The task: find the strain along [001] under uniaxial stress at which CoNi3Pd2 (C2) has a mean nearest-neighbour distance of 2.52 Å, give or take 0.01 Å. Calculations with PBEsol, run in VASP 6.6.1, will answer it. In this tutorial, the only settings we can run are -3, -2, -1 and 0 %.

Our first try is at -1 %, and it gives 2.50 Å.
So far the value is too low. Since stretching a crystal usually moves its atoms apart, the next setting should lie on the side this points to, so we try 0 %. It gives 2.52 Å.
Here the result matches the target of 2.52 Å within the tolerance, and the search ends.